Goal: a density of states near the Fermi level of 0.480 states/eV per atom (tolerance 0.020 states/eV per atom) among 12 crystals that contain titanium. Method: PBEsol in VASP 6.6.1, one candidate per run. I start from the volume per atom of the candidates, which earlier calculations have already determined. The values are listed below.

| candidate | volume per atom (Å³) |
|---|---|
| Ti3V3Si2Ge (P-6) | 14.3 |
| LiTiPd2 (Heusler) | 14.1 |
| TiVB2 (Amm2) | 9.6 |
| HfTi (Pmm2) | 19.0 |
| TiWC (Cmmm) | 12.5 |
| TiCrC2 (R-3m) | 8.9 |
| Ti2PtMo (Heusler) | 15.0 |
| TiWN2 (R-3m) | 9.6 |
| Ti3Pd5 (P4/mmm) | 15.0 |
| ZrTiCo4Si4 (C2/m) | 12.8 |
| TiCrN2 (P4/mmm) | 8.9 |
| ZrTiN (Pmn2_1) | 13.9 |

Earlier results for crystals that contain titanium link the two properties: a larger volume per atom mostly means a higher density of states near the Fermi level. I pick the candidate accordingly. I started with Ti3Pd5 and obtained 0.670 states/eV per atom. Since the value exceeds the target, I took TiWC, whose volume per atom is smaller at 12.5 Å³. The result was 0.509 states/eV per atom. To bring the value down, I picked TiWN2, with a smaller volume per atom (9.6 Å³), and got 0.520 states/eV per atom. For TiWN2 the value moved the wrong way, so the volume per atom is only a rough guide. The search continued. Since the value exceeds the target, I took TiCrC2, whose volume per atom is smaller at 8.9 Å³. The result was 0.479 states/eV per atom. That matches the target of 0.480 states/eV per atom within the tolerance, so this is the crystal I was after.